Which of 10 crystals that contain tellurium has a band gap of 2.93 eV, to within 0.10 eV? The band gap is obtained candidate by candidate from PBE calculations in GPAW 26.7.0. Already known for all candidates is the mean atomic mass, shown in the table below.

```
candidate         mean atomic mass (u)
ZnBeHgTe3 (P3m1)                   110
Li3TaTe4O12 (P1)                    45
BaCd2TeC (P3m1)                    100
K6MgTe4 (P6_3mc)                    70
MgCd5Te3S3 (Pm)                     89
SnPbTe3 (R3m)                      142
Zn6TeS5 (P3m1)                      57
In2Te3 (R-3m)                      122
GaInTeS (Pm)                        86
NaTeH6O6F (R3)                      18
```

For crystals that contain tellurium, previous results show a smaller band gap in most cases where the mean atomic mass is higher. This relation directs the search.

For the first candidate, In2Te3, the calculation gives 0.00 eV. This is too low, so a crystal with a lower mean atomic mass is taken next: Li3TaTe4O12, whose mean atomic mass is 45 u. It gives 2.97 eV. This crystal is therefore the one sought, and the search ends.